**Tuning the mean nearest-neighbour distance of CdO (rock salt) by varying the thickness of a film with (001) faces**

For CdO (rock salt), find the thickness of a film with (001) faces that gives a mean nearest-neighbour distance of 2.3370 Å, within 0.0006 Å. Method r2SCAN, program unnamed. Runs are possible only at 4.7, 9.4, 14.1 and 18.8 Å.

Beginning at 18.8 Å: 2.3484 Å. With the first run at an end of the range and its value too high, only one direction is left. Running 14.1 Å gives 2.3470 Å. Still short of the target. Continuing to 4.7 Å gives 2.3369 Å. This lies within tolerance. No further runs are needed.